# The biaxial strain in the (001) plane needed for a chosen minimum direct gap in AlGa4As5 (I-4)

Target: a minimum direct gap of 1.196 eV for AlGa4As5 (I-4), with a tolerance of 0.010 eV. We vary the biaxial strain in the (001) plane and calculate each case with r2SCAN in VASP 6.6.1. The available runs are at 0, +0.5, +1 and +1.5 % only.

Run one, at 0 %: 1.283 eV.

The first run used an end of the available range and gave a value above the target. Only settings on one side remain, so +0.5 % is run next. It gives 1.202 eV.

That lands within the tolerance around the target 1.196 eV, and we stop.